Among 10 crystals that contain zinc, the question is which has a transverse speed of sound of 2.29 km/s, within 0.03 km/s. To answer it, candidates are calculated in turn with PET-OMat-S in UPET 0.3.1.

The table below lists the mean nearest-neighbour distance of each candidate, taken from earlier calculations.

```
candidate      structure  mean nearest-neighbour distance (Å)
CaZn2Pd3          P6/mmm                                2.690
Zn6Cd2TeSeS6          Pm                                2.415
Ac2ZnHg          Heusler                                3.454
Zn2Cd2SeS3          Fmm2                                2.440
Mg3ZnSi2Ge2N8         P1                                1.863
ZnSn3S4            Pm-3m                                2.850
MgZn3Cd3Se7          R3m                                2.546
Zn2Cd3Te2Se2S         Cm                                2.570
HgZnTe2              R3m                                2.733
Zn3PtTeSe3        P4/mmm                                2.719
```

Earlier data on crystals that contain zinc show a tendency that helps here. Those with a larger mean nearest-neighbour distance mostly have a lower transverse speed of sound, and the next candidate is chosen accordingly.

We begin with HgZnTe2. Its transverse speed of sound comes out as 1.57 km/s.

The value is too low. A smaller mean nearest-neighbour distance should help, so Zn2Cd2SeS3 (2.440 Å) is next. Its result is 2.26 km/s.

With this result the search is complete, and this is the crystal that was looked for.